### Screening crystals that contain oxygen for a target volume per atom

I have 11 crystals that contain oxygen to choose from, and I want one with a volume per atom of 14.004 Å³ within 0.400 Å³. I compute the volume per atom for one candidate at a time, with PBE in the unnamed plane-wave code.

The following table lists the known mean atomic mass for each candidate.

| candidate | structure | mean atomic mass (u) |
|---|---|---|
| Si3O2 | P4/mmm | 23.3 |
| KNbO2 | P-3m1 | 41.0 |
| Cd2SeO | P-4m2 | 79.9 |
| La2HfO2 | P6/mmm | 97.7 |
| TaO | P6/mmm | 98.5 |
| PbO2 | Cmce | 79.7 |
| ZnBe2Te2O | P6/mmm | 59.1 |
| GaO5 | P-3m1 | 25.0 |
| InSbO2 | P6/mmm | 67.1 |
| Mg3O2 | P-3m1 | 21.0 |
| Ta4O | P4/mmm | 148.0 |

For crystals that contain oxygen, the volume per atom is mostly larger where the mean atomic mass is higher, according to earlier results. This guided my choice.

Starting with Cd2SeO, I get 22.459 Å³ for the volume per atom.

Above target, so the next candidate is GaO5, with a lower mean atomic mass of 25.0 u. It gives 13.922 Å³.

I therefore ended the search here, since this is the crystal I set out to find.